Calculations with r2SCAN in GPAW 26.7.0 are used to determine the pressure at which the minimum direct gap of CuBiF4 (R-3m) equals 1.278 eV, within 0.010 eV. Only a limited set of settings is available for the calculations, namely 0, 2.5, 5, 7.5 and 10 GPa.

The first run, at 0 GPa, gives 1.073 eV. The first run was made at the extreme setting, and the value obtained is too low. Only settings on one side remain, so 5 GPa is taken next. It gives 1.211 eV.

If the last two points are joined by a straight line, the target is met at roughly 7.4 GPa. At 7.5 GPa, the nearest setting that can be used, the result is 1.279 eV. The required value, 1.278 eV, is reproduced within the tolerance, and the search is concluded.